Crystals of space group Pmm2: screening for a given mean nearest-neighbour distance

I looked for a crystal among 11 crystals of space group Pmm2 with a mean nearest-neighbour distance of 2.10 Å, give or take 0.03 Å. Each candidate was calculated in turn with PET-MAD-S 1.6 in UPET 0.3.1.

The table below lists the mean atomic mass of each candidate, which was already known.

```
candidate      mean atomic mass (u)
In3Au                        135.36
Nb2WMo                       116.40
NaLaAl2Ge2                    60.19
InAuPdPt                     153.32
TaNbCo5Ru                     83.70
K2TaNbO6                      44.80
Mg2Zn2Te3Se                   80.14
Zn3Sn2PbAs3P3                 79.87
Sr2Cu2SiGe                    67.17
TiWN2                         64.93
Ba2NbBiO6                     67.25
```

Among crystals of space group Pmm2, a higher mean atomic mass has mostly gone with a larger mean nearest-neighbour distance in earlier results, so I let that guide which candidate to try.

1. I began with TaNbCo5Ru and got 2.56 Å.
2. To bring the value down I chose K2TaNbO6, with a lower mean atomic mass (44.80 u). It gives 2.09 Å.

This is the crystal I was looking for, so the search ends here.